Matching a target defect formation energy within point defects in crystals that contain yttrium

We screen 12 point defects in crystals that contain yttrium for a defect formation energy of 3.91 eV, allowing 0.40 eV, with sequential PBE calculations in the unnamed code. We list the maximum shift of a host atom of all candidates, taken from earlier calculations, in the table below.

| candidate | crystal structure | defect | max. shift of a host atom (Å) |
|---|---|---|---|
| La2Lu2Y2O9 | P3m1 | Lu-on-La antisite (site 2 of 2), cell of 45 atoms | 0.15 |
| LuYAl2O6 | Imm2 | Al vacancy, cell of 39 atoms | 0.29 |
| YS | rock salt | Y vacancy, cell of 31 atoms | 0.02 |
| GdYSb2 | R-3m | Gd-on-Y antisite, cell of 28 atoms | 0.01 |
| LaYGeO5 | Pc | Ge vacancy (site 1 of 2), cell of 31 atoms | 1.01 |
| YMgBiSb | P4/nmm | Sb vacancy, cell of 31 atoms | 0.29 |
| YScGaN3 | P3m1 | Y-on-Ga antisite, cell of 24 atoms | 0.10 |
| Y2AlGa2InN6 | P1 | N vacancy (site 4 of 6), cell of 35 atoms | 0.20 |
| YSc4InN6 | C2 | In-on-Sc antisite (site 1 of 4), cell of 36 atoms | 0.09 |
| YGa2N3 | P3m1 | N interstitial, cell of 25 atoms | 0.42 |
| YSc2InN4 | R3m | N vacancy (next to 3 In and 3 Y), cell of 31 atoms | 0.06 |
| Y2Sc3AlN6 | C2/m | N interstitial, cell of 37 atoms | 0.83 |

In earlier results for point defects in crystals that contain yttrium, crystals with a larger maximum shift of a host atom mostly show a higher defect formation energy. The search relies on this trend.

1. The first candidate is the Y-on-Ga antisite in YScGaN3, whose defect formation energy comes out at -2.53 eV.
2. A larger maximum shift of a host atom should raise the result, so we calculate the N interstitial in Y2Sc3AlN6, with 0.83 Å, and find 2.10 eV.
3. Since the result is too low, the next candidate has a larger maximum shift of a host atom. The Ge vacancy in LaYGeO5 (1.01 Å) gives 8.76 eV.

The search does not yield a crystal. By the guiding rule and the computed results, a suitable crystal has a maximum shift of a host atom above 0.83 Å and below 1.01 Å. None of the candidates left untried meets this condition. The nearest value among the results belongs to the N interstitial in Y2Sc3AlN6 and amounts to 2.10 eV.